## Finding the strain along [1-100] under uniaxial stress that gives ZrTi2CN2 (P3m1) the wanted transverse strain

Goal: a transverse strain of 0.22 % for ZrTi2CN2 (P3m1), within 0.05 %, by tuning the strain along [1-100] under uniaxial stress. Calculations: PET-OMat-S in UPET. For this, I am restricted to runs at -2, -1, +1 and +2 %.

At +1 % the result is -0.25 %.

The current value is too low, and a crystal that is stretched in one direction usually shrinks across it. That points me to -2 %, which came out at 0.51 %.

By a straight line through the last two results, the target lies at about -0.9 %. I ran the nearest setting, -1 %, and got 0.25 %.

That matches 0.22 % within tolerance. Done.